At which strain along [11-20] under uniaxial stress does the volume per atom of LaCrGe3 (P6_3/mmc) reach 18.99 Å³, within 0.03 Å³? We answer this with PET-OMat-S calculations in UPET. We can only run the calculation at -3, -1.5, 0, +1.5 and +3 %. No other settings are available.

At 0 %, the first run gives 19.27 Å³. The last run gives a value that is too high. The next setting follows from the fact that stretching a crystal usually gives it more volume. It is −1.5 %, and it gives 19.14 Å³. The linear estimate from the last two runs is about −3.2 %. The closest setting we can use is −3 %. There the result is 19.00 Å³. The value matches 18.99 Å³ within the tolerance, and no further run is needed.

The runs are summed up in the table that follows. They appear in the order in which they were made.

| strain (%) | volume per atom (Å³) |
|---|---|
| 0 | 19.27 |
| −1.5 | 19.14 |
| −3 | 19.00 |